The question here is at which pressure the volume per atom of GeO2 (rutile) reaches 9.091 Å³, within 0.010 Å³. I answered it with LDA calculations in Quantum ESPRESSO 7.5. I could run the calculations only at the following settings: 0, 2, 4 and 8 GPa.

The starting point was 0 GPa, where the value came out as 9.194 Å³. It is known that pressure lowers the volume per atom. Because the current value was too high, this pointed to 2 GPa as the next setting, and the run there gave 9.121 Å³. Going further in the same direction, to 4 GPa, gave 9.051 Å³. This search found no suitable setting. For the neighbouring settings 2 GPa and 4 GPa, the results lie on either side of 9.091 Å³, each outside the tolerance. I take 2 GPa, at 9.121 Å³, as the closest, and linear interpolation suggests about 2.9 GPa.